**Setting the in-plane stress of LiBeAs (P4/nmm) by biaxial strain in the (100) plane**

The target is an in-plane stress of -2.318 GPa for LiBeAs (P4/nmm), within 0.400 GPa. To find the biaxial strain in the (100) plane that gives it, runs with PBEsol in VASP 6.6.1 were made. Only the following settings are available for the runs: -3, -1.5, +1.5 and +3 %.

Starting at +3 %, the calculation yields 3.843 GPa. It is known that more stretching needs more tensile stress. As the current value is too high, the next setting is +1.5 %, and it gives 2.070 GPa. Moving further in the same direction, to -1.5 %, yields -2.368 GPa. Since the result falls within the tolerance of the target, the search ends.

The table below gives every run in the order of execution.

<table>
<tr><th>strain (%)</th><th>in-plane stress (GPa)</th></tr>
<tr><td>3</td><td>3.843</td></tr>
<tr><td>1.5</td><td>2.070</td></tr>
<tr><td>-1.5</td><td>-2.368</td></tr>
</table>